This entry searches 9 crystals that contain aluminium for a minimum direct gap of 2.37 eV, within 0.10 eV. Each candidate is calculated in turn with BLYP in SIESTA.

The mean atomic mass of each candidate is already known and listed below.

```
candidate    structure  mean atomic mass (u)
AlN          rock salt                    20
MgZrAlIr         F-43m                    84
Sc4AlN5           R-3m                    28
AlN          NiAs type                    20
Al2BN3          P6_3mc                    18
YAl2GaN4            Pm                    34
GaAl3N4          P-4m2                    26
ScAlN2            R-3m                    25
AlN        zinc blende                    20
```

For crystals that contain aluminium, the minimum direct gap mostly falls as the mean atomic mass rises. Earlier results show this. The choice of the next candidate follows it.

Starting with AlN (NiAs type) gives 4.58 eV. Too high. YAl2GaN4 is chosen next for its higher mean atomic mass of 34 u. The result is 2.58 eV. The result is above the target. The next candidate should have a higher mean atomic mass. MgZrAlIr, at 84 u, gives 1.27 eV. Search closed without a match after three runs. The results so far and the search rule put the wanted mean atomic mass between 34 u and 84 u. No untried candidate has a mean atomic mass in that interval. The closest result was that of YAl2GaN4, at 2.58 eV.